**Search over pressure for a target density of LuMn4Al8 (I4/mmm)**

Task: find the pressure at which LuMn4Al8 (I4/mmm) has a density of 5.66 g/cm³ ± 0.01 g/cm³, using r2SCAN in VASP. No setting other than 0, 2, 4 and 8 GPa can be run.

At 0 GPa, the first result is 5.51 g/cm³.

The value so far is too low. Since pressure raises the density, the next setting is 4 GPa, which gives 5.66 g/cm³. The result is close enough to 5.66 g/cm³, and the search ends here.